The task is to find, among 12 crystals that contain boron, one whose estimated Vickers hardness is 10 GPa, within 1 GPa. I calculate candidates one by one with PET-OMAD-S in UPET.

The table below lists the formation energy of each candidate from earlier calculations.

```
candidate	structure	formation energy (eV/atom)
GaIn4BP6	Cm	-0.1074
Al6GaBN8	P-42m	-1.2526
In3BSb2As2	Amm2	0.1441
Ga2InBAs4	Pm	-0.0566
B5As2P3	R3m	-0.2544
In2BSb2P	I-4m2	0.1826
AlB3As2P2	R3m	-0.1368
Ga2BP3	Cc	-0.3203
GaBP2	P3m1	-0.1645
GaBN2	P3m1	-0.5802
InB5Sb5As	Cm	0.3874
BAs	wurtzite	-0.0122
```

I let earlier results for crystals that contain boron guide the choice. In those, the estimated Vickers hardness is mostly lower where the formation energy is higher. In3BSb2As2 goes first, at 3 GPa. The result falls short, so a crystal with a lower formation energy comes next. For Ga2BP3 (-0.3203 eV/atom) I get 10 GPa. This meets the target 10 GPa within the tolerance, and the search ends with this crystal.